**Screening crystals that contain titanium by width of the top valence band**

Among 10 crystals that contain titanium, we search for one whose width of the top valence band is 0.5 eV within 0.1 eV. The candidates are calculated one by one with PBEsol, using the unnamed plane-wave code.

Earlier calculations provide the volume per atom of every candidate, as summarized in the following table.

```
candidate         structure  volume per atom (Å³)
HfTiO4             P2_12_12                 11.15
SrTiO3     cubic perovskite                 11.78
TiZnO3                  R3c                 10.18
PbTiO3                 P4mm                 12.70
BaTiO3                 P4mm                 12.65
ZrTiO4             P2_12_12                 11.25
TiO2                anatase                 11.31
CaTiO3     cubic perovskite                 11.34
BaTiO3                  R3m                 12.69
TiAl2O5                Cmcm                 10.16
```

Among crystals that contain titanium, a larger volume per atom mostly goes with a larger width of the top valence band, according to earlier results. This guided which candidate to try next. Our first candidate, BaTiO3 (R3m), gives a width of the top valence band of 1.0 eV. To bring the value down, we take HfTiO4, which has a smaller volume per atom (11.15 Å³). This gives 0.7 eV. Too high, so we move to a smaller volume per atom. The candidate TiZnO3 has 10.18 Å³ and gives 0.6 eV. This crystal therefore meets the requirement, which completes the search after three runs.